The question for PdPb2 (I4/mcm) is which biaxial strain in the (001) plane gives a density of 11.83 g/cm³ within 0.03 g/cm³. Runs with PBE in VASP 6.6.1 settle it. Calculations can be done at 0, +1.5, +3 and +4.5 % only, which sets the resolution of the answer.

We start at +1.5 % and obtain 11.63 g/cm³. Setting 0 % is tried next and gives 11.82 g/cm³. The choice follows from the last result being too low, since stretching a crystal usually lowers its density. This is within the tolerance, so the search stops here.